## Finding a crystal with a chosen maximum zone-centre phonon frequency without LO shift among crystals of three elements

The task is to pick from 11 crystals of three elements the one whose maximum zone-centre phonon frequency without LO shift comes within 20.00 cm⁻¹ of 346.55 cm⁻¹. Calculations with PBEsol in the unnamed code are run for one candidate at a time.

For each candidate, the volume per atom has been calculated before, and we gather these values in the table below.

```
candidate  structure  volume per atom (Å³)
GaIn3Sb4        Amm2                33.088
WMo2N3          C2/m                 9.833
LaHfN2          R-3m                13.974
Ti2TaSi2      P4/mbm                14.935
Ge2Se3S         Fmm2                20.982
Al3NiAg2      P4/mmm                14.470
AgInTe2        I-42d                33.000
Ti4NbRu5        P4/m                14.400
ZnWN2       P6_3/mmc                 9.736
Sc2SnTe        I-42d                34.496
Ga6SbAs5        P3m1                23.645
```

Earlier results for crystals of three elements show that volume per atom and maximum zone-centre phonon frequency without LO shift mostly move in opposite directions, so that a larger volume per atom tends to go with a smaller value of maximum zone-centre phonon frequency without LO shift. We use this to guide the choice among the candidates.

The first candidate is GaIn3Sb4, and its maximum zone-centre phonon frequency without LO shift comes out as 193.76 cm⁻¹. Since the result is too low, we choose Ga6SbAs5, whose volume per atom of 23.645 Å³ is smaller. The calculation gives 266.37 cm⁻¹. The straight line through the two latest results meets the target at a volume per atom of about 13.218 Å³. Among the remaining crystals LaHfN2, with 13.974 Å³, is closest, and its result is 565.23 cm⁻¹. A straight line through the last two results puts the target at a volume per atom of about 21.050 Å³. Of the candidates left, Ge2Se3S comes nearest with 20.982 Å³, and it gives 339.39 cm⁻¹. This is the crystal we were looking for, and it took four runs to find it.